Using PBEsol in VASP, we calculate the melting point of 13 crystals of the CsCl type one by one until a value of 1026.01 K, within 50.00 K, is found. Melting was simulated with a machine-learned potential, and the result corrected to PBEsol. The table below lists the bulk modulus of the candidates, as obtained in earlier calculations.

```
candidate	bulk modulus (GPa)
ScCu	97
SrHg	33
InRh	175
CaHg	43
YHg	74
ScPt	151
ZrRu	199
LaAg	58
YAu	96
ZnCu	135
CaPd	63
MgAg	73
YCu	78
```

In crystals of the CsCl type, as earlier results show, those with a higher bulk modulus mostly also have a higher melting point. The search is directed accordingly. The first candidate is MgAg, with a melting point of 1098.03 K. The value exceeds the target, so we turn to a lower bulk modulus and calculate CaPd (63 GPa), which yields 1012.28 K. This value agrees with the target of 1026.01 K within the tolerance, so this crystal is the one looked for.